## Density across crystals of space group Pmm2 that contain oxygen and choice of a crystal with the wanted value

Which of 12 crystals of space group Pmm2 that contain oxygen has a density of 7.1 g/cm³, within 0.1 g/cm³? To answer this, the density was calculated for one candidate at a time with PBEsol in Quantum ESPRESSO 7.5. For each candidate, the known mean atomic mass is given in the following table.

| candidate | mean atomic mass (u) |
|---|---|
| LiZr2BiO6 | 49 |
| BaZr2PbO6 | 62 |
| KGaSO | 39 |
| TiSnSeO2 | 56 |
| CsLiTa2O6 | 60 |
| BaCaHf2O6 | 63 |
| BaSrTiSnO6 | 49 |
| ZrHfGe2O8 | 45 |
| Ti2AlAuO6 | 42 |
| CaHf2PbO6 | 70 |
| KLaTi2O6 | 37 |
| BaSrHfTiO6 | 55 |

Since, for crystals of space group Pmm2 that contain oxygen, a higher mean atomic mass has mostly been found together with a higher density, this trend served as a guide for the choice. For LiZr2BiO6, the first candidate, the result is 5.9 g/cm³. Since the value is below the target, the next choice is CsLiTa2O6, whose mean atomic mass is higher at 60 u. The result is 5.6 g/cm³. Against the expectation from the mean atomic mass, CsLiTa2O6 moves the result away from the target, showing that other factors matter as well. Since the value is below the target, the next choice is BaCaHf2O6, whose mean atomic mass is higher at 63 u. The result is 7.4 g/cm³. A linear estimate from the last two results places the target near a mean atomic mass of 62 u, so BaZr2PbO6, at 62 u the closest among those left, is calculated next. It yields 7.1 g/cm³. This matches 7.1 g/cm³ within the tolerance, and the search ends with this crystal.